MgCd2Te3 (P3m1): the strain along [11-20] under uniaxial stress required for a specified uniaxial stress

We searched for the strain along [11-20] under uniaxial stress that brought the uniaxial stress of MgCd2Te3 (P3m1) to -0.61 GPa, within 0.09 GPa, using MACE-MPA-0 calculations performed with MACE. The grid of settings comprised -2.4, -1.2, +1.2 and +2.4 % only.

Starting at -1.2 %, we obtained -0.41 GPa.

The run so far had given a value that was too high. The next setting, -2.4 %, was taken on the side indicated because more stretching needs more tensile stress. It yielded -0.86 GPa. Although the target of -0.61 GPa fell between the results of the adjacent settings -2.4 % and -1.2 %, neither was within the tolerance. The nearest result was -0.41 GPa, obtained with -1.2 %. Interpolating linearly gave an estimate of about -1.7 % for the target.